The search described here concerns the strain along [110] under uniaxial stress at which the transverse strain of Mn3Co3Pt2 (P4mm) attains −0.72 %, allowing a deviation of 0.07 %. It relies on calculations with PBE, run in the unnamed code. Only the settings -2.4, -1.2, +1.2 and +2.4 % are accessible to calculation.

An initial calculation at −2.4 % yields 0.66 %.
The result so far is too high. The relation that a crystal that is stretched in one direction usually shrinks across it determines the side on which the search continues, and the calculation at +1.2 % yields −0.37 %.
The last two runs, joined by a straight line, indicate the target at roughly +2.4 %. The closest setting that can be used is +2.4 %, where the result is −0.76 %.
This value lies within the tolerance, and the search concludes.